### Finding the biaxial strain in the (0001) plane at which HfSe2 (CdI2 type) reaches a chosen mean nearest-neighbour distance

This part asks at which biaxial strain in the (0001) plane the mean nearest-neighbour distance of HfSe2 (CdI2 type) comes to 2.6472 Å, with a tolerance of 0.0020 Å. To answer this, calculations were run with rev-vdW-DF2 in CP2K. No settings other than -4.5, -3, -1.5 and 0 % can be used in the calculations.

A first run is made at 0 %, and it gives 2.6821 Å. The current result is too high. From physics it is known that stretching a crystal usually moves its atoms apart. Following this, the next run used -3 % and gave 2.6580 Å.

The last two results suggest, using a straight line, that the target lies at about -4.3 %. The run at -4.5 %, the nearest available setting, gives 2.6483 Å. With this value inside the tolerance, the search is finished.